## The thickness of a film with (11-20) faces at which GeSiC2 (R3m) reaches a given work function

The question here is what thickness of a film with (11-20) faces brings the work function of GeSiC2 (R3m) to 4.87 eV, within 0.01 eV. Runs with PBE in CP2K 2026.2 are used to find it. The data set contains runs for 4.8, 6.4, 7.9 and 9.5 Å, and for no other settings.

The search starts at 9.5 Å, where the result is 4.78 eV. The first run used a setting at one end of the available range, and its value came out too low. Only settings on one side of it remain, so the next run uses 7.9 Å. It gives 4.79 eV. The result came closer to the target but did not reach it, so the search continues to 6.4 Å. There the result is 4.87 eV. The result is within the tolerance, so the search stops here.